### Share of Ge replaced by C as a means of setting the shear modulus of SiGe (zinc blende)

At which share of Ge replaced by C does the shear modulus of SiGe (zinc blende) attain 90.97 GPa, within a tolerance of 10.00 GPa? This question is addressed by PBE calculations in CP2K. Calculations could be carried out only at 0, 25, 75 and 100 %.

A first calculation is made at 75 %, giving 114.16 GPa. The result exceeds the target. As the direction of the dependence is not yet known, a further run at 0 % is performed, yielding 57.03 GPa. From a linear estimate through the last two points, the target is expected near 45 %. We therefore run at 25 %, the closest available setting, and obtain 66.51 GPa. Results for the neighbouring settings 25 % and 75 % lie on either side of the target of 90.97 GPa, and neither is within the tolerance. The best available setting is thus 75 %, which gives 114.16 GPa. Interpolating linearly between the two results yields an estimate of about 51 %.

A summary of all runs, arranged in the order in which they were made, is provided below.

```
share replaced (%)  shear modulus (GPa)
75                               114.16
0                                 57.03
25                                66.51
```